The question is which biaxial strain in the (100) plane gives Cd2SnO4 (Pbam) a band gap of 0.51 eV, within 0.01 eV. It is answered by calculations with PBEsol, carried out in CP2K. All crystal structures were relaxed beforehand with HSE06. Calculations are available only at the following settings: -2.4, -1.2, 0, +1.2 and +2.4 %.

The first run, at 0 %, gives 0.43 eV. That falls short of the target, but one point alone does not indicate which way to go. A second run at +1.2 % gives 0.39 eV.

Drawing a straight line through the last two results gives about −2.4 % for the target. The run is made at −2.4 %, the nearest available setting, and yields 0.51 eV. This value is acceptable, being within the tolerance, and the search concludes with three runs in all.